# Progress on screening films that contain gallium by band gap

We have 10 films that contain gallium and want one whose band gap is 1.329 eV, give or take 0.050 eV. The band gap is calculated with PBEsol in VASP, one candidate at a time.

We already have the mean nearest-neighbour distance for all candidates from earlier work, as follows.

| candidate | crystal structure | film | mean nearest-neighbour distance (Å) |
|---|---|---|---|
| Al2GaInSb4(11-20) | R3m | 11.0 Å | 2.672 |
| GaPt2Sb(100) | Pmn2_1 | 5.7 Å | 2.523 |
| AlGaIn2O6(11-20) | R-3 | 5.3 Å | 1.911 |
| Ga2O3(10-11) | R-3c | 8.3 Å | 1.849 |
| GaIn2Sb2As(11-20) | P3m1 | 8.8 Å | 2.639 |
| AlGaSbAs(11-20) | R3m | 12.6 Å | 2.506 |
| GaAgSe2(110) | I-42d | 8.4 Å | 2.422 |
| GaIn2Sb3(010) | Imm2 | 13.5 Å | 2.716 |
| Al4GaSb5(100) | Imm2 | 4.4 Å | 2.618 |
| Al2Ga2SbP2Cl3(100) | – | 10 Å, Sb at the surface | 2.372 |

In earlier results for films that contain gallium, those with a larger mean nearest-neighbour distance have tended to show a smaller band gap, and we use that to choose the next candidate. Our first calculation, for AlGaIn2O6(11-20), gives 1.545 eV. That is too high, so we moved to a crystal with a larger mean nearest-neighbour distance: Al2Ga2SbP2Cl3(100), at 2.372 Å. It gives 1.308 eV. This is the one we were looking for, found after two runs.